Task: among 12 crystals of space group P3m1, find one whose formation energy is -1.115 eV/atom, within 0.050 eV/atom. Candidates are computed one after another. We use PBE in Quantum ESPRESSO 7.5.

Below, each candidate appears with its known mean atomic mass.

| candidate | mean atomic mass (u) |
|---|---|
| SiGe3Pb2 | 110.06 |
| NaLiSO | 19.50 |
| CaLiLaHf3O9 | 57.69 |
| Ga2B3SbN6 | 31.47 |
| SiGe3 | 61.49 |
| BaCd2SeC | 90.63 |
| Sc2Al3BN6 | 22.14 |
| Zn3HgS4 | 65.62 |
| Be3Cd3Se5S | 65.93 |
| Ga5In3As8 | 80.78 |
| InAlN2 | 42.45 |
| ZnHgSe2 | 105.98 |

Among crystals of space group P3m1, a higher mean atomic mass mostly goes with a higher formation energy. Earlier results show this. We use it to pick the next candidate.

The search begins with Zn3HgS4. It gives -0.613 eV/atom.

The value is too high. We choose InAlN2, whose mean atomic mass is lower, at 42.45 u. It returns -0.531 eV/atom.

InAlN2 did not behave as expected. Its value moved away from the target. The mean atomic mass alone does not decide the result. We continue. To bring the value down toward the target, a crystal with a lower mean atomic mass is chosen next: Sc2Al3BN6, at 22.14 u, which gives -1.146 eV/atom.

That is the crystal we wanted. The search took three runs.